# Finding a crystal with a given maximum zone-centre phonon frequency without LO shift among crystals that contain indium

Here is a search problem. Which of these 13 crystals that contain indium has a maximum zone-centre phonon frequency without LO shift of 385 cm⁻¹ to within 30 cm⁻¹? We answer it with Quantum ESPRESSO at the PBEsol level, one candidate after another.

Here is the bulk modulus of each candidate, taken from earlier calculations.

| candidate | structure | bulk modulus (GPa) |
|---|---|---|
| MgAlInO4 | R3m | 164.76 |
| ScZnInO4 | R3m | 154.98 |
| AlInSbP | P-4m2 | 59.90 |
| AlGaIn2O6 | P-6m2 | 191.60 |
| In2SbP | P3m1 | 51.76 |
| NaInF4 | R-3m | 63.23 |
| CsInS2 | R-3m | 46.87 |
| Sc2AlInN4 | Cm | 208.52 |
| AlInS3 | R3c | 88.60 |
| In2Si2O7 | C2/m | 162.20 |
| VInO4 | Cmcm | 82.12 |
| LiInSe2 | R-3m | 45.01 |
| Sc3InC | Pm-3m | 105.45 |

This trend holds for crystals that contain indium in earlier results: a higher bulk modulus mostly comes with a higher maximum zone-centre phonon frequency without LO shift. It helps us decide which candidate to try.

The first candidate is CsInS2. Its maximum zone-centre phonon frequency without LO shift comes out as 277 cm⁻¹. Since the result is too low, NaInF4 comes next. Its bulk modulus of 63.23 GPa is higher. The calculation gives 465 cm⁻¹. The last two results define a straight line that meets the target at a bulk modulus of around 56.27 GPa. The nearest remaining crystal is AlInSbP (59.90 GPa), which gives 372 cm⁻¹. That matches the target of 385 cm⁻¹, so the search ends with this crystal.